The aim is the pressure at which the lattice parameter a of HfNbN2 (P-6m2) comes to 3.003 Å, within 0.003 Å. The runs use PBEsol in SIESTA. Only the settings 0, 5, 10 and 15 GPa can be computed.

At 15 GPa, the first run yields 2.982 Å. So far the result is too low. Because pressure usually shortens the lattice parameters, the search moves to 10 GPa. The result there is 2.995 Å. By a linear estimate the target lies at about 6.9 GPa. The run at 5 GPa, the nearest setting, gives 3.010 Å. No setting meets the tolerance. The results for 5 GPa and 10 GPa bracket the target of 3.003 Å, but neither lies within tolerance. The closest is 5 GPa, at 3.010 Å. A straight line between the two results reaches 3.003 Å at about 7.3 GPa.